Among 13 crystals of three elements, we want one whose band gap comes to 3.026 eV, within 0.200 eV. The calculations use HSE06 in VASP 6.6.1, one candidate at a time. Before these calculations, the crystal structures had been relaxed with a different method, PBEsol. Before we start, the table shows the known mean atomic mass of every candidate.

| candidate | mean atomic mass (u) |
|---|---|
| LuNbO4 (P2_1) | 55 |
| Al2InAs3 (P3m1) | 66 |
| Hf3Ge3N8 (P-6) | 62 |
| LaTaO4 (P2/c) | 64 |
| GaAgO2 (R-3m) | 52 |
| CdPbSe2 (Cm) | 119 |
| Zn6TeS5 (P31m) | 57 |
| MgAgAs (half-Heusler) | 69 |
| InB3N4 (P-43m) | 25 |
| Au2Ge2Te5 (P-3m1) | 131 |
| Zr3HfO8 (P-4m2) | 48 |
| ZrHfS4 (I-4m2) | 66 |
| Ta2Nb3P5 (P-6m2) | 80 |

Here is a helpful pattern from earlier results: among crystals of three elements, the band gap mostly falls as the mean atomic mass rises. So we let the mean atomic mass guide our choice. We start with Zr3HfO8. Its band gap comes out as 5.832 eV. We are above the target, which points to a higher mean atomic mass. The next candidate is MgAgAs, with a mean atomic mass of 69 u, and it gives 0.000 eV. If we draw a straight line through the last two results, the target falls at a mean atomic mass of about 58 u. The closest remaining candidate is Zn6TeS5 (57 u), which gives 2.964 eV. This crystal meets the target of 3.026 eV, so no more candidates need to be checked. In total the search took three runs.